The question here is at which biaxial strain in the (001) plane the maximum zone-centre phonon frequency without LO shift of Li2GaRh (F-43m) comes within 0.7 cm⁻¹ of 413.2 cm⁻¹. I answered it with MACE-MPA-0 calculations in MACE 0.3.16. My runs can be set up at -2.4, -1.2, 0, +1.2 and +2.4 % and nowhere else.

At −1.2 %, the first run gives 421.1 cm⁻¹.

Too high, but from one run alone I could not tell which way to move. A second run at −2.4 % gives 425.0 cm⁻¹.

A straight line through the last two runs reaches the target at about +1.2 %. The nearest setting available is +1.2 %, which gives 413.3 cm⁻¹.

With this result the search is finished, after three runs in total.